We want the biaxial strain in its plane that brings the mean nearest-neighbour distance of ZnSnTe2 (single layer) to 2.72 Å. A deviation of up to 0.01 Å is accepted. The runs use PET-MAD-S 1.6, in UPET 0.3.1. The available settings are -1.5, 0, +1.5 and +3 %. No others can be run.

At -1.5 %, the starting point, the value is 2.70 Å.

The result so far is too low. Physics gives a guide here: stretching a crystal usually moves its atoms apart. Following it, we choose 0 % and obtain 2.72 Å. That lies within the tolerance. The search is complete after two runs.